The question was at which strain along [001] under uniaxial stress MgZnO2 (P4mm) would have a volume per atom of 9.589 Å³, to within 0.005 Å³. Calculations with PBEsol in VASP were used to answer it. The only settings at which runs could be carried out were -1.5, -0.75, 0, +0.75 and +1.5 %.

The first setting tried was 0 %, and the result was 9.559 Å³. At this point the value was too low. From physics, stretching a crystal usually gives it more volume. Following this, +1.5 % was run next and gave 9.615 Å³. A straight line through the last two runs reached the target at about +0.80 %. The nearest available setting was +0.75 %, which gave 9.586 Å³. As this was close enough to 9.589 Å³, the search was finished.

Every calculation mentioned so far is shown in the table below, listed in the order in which it was run.

```
strain (%)  volume per atom (Å³)
0                          9.559
1.5                        9.615
0.75                       9.586
```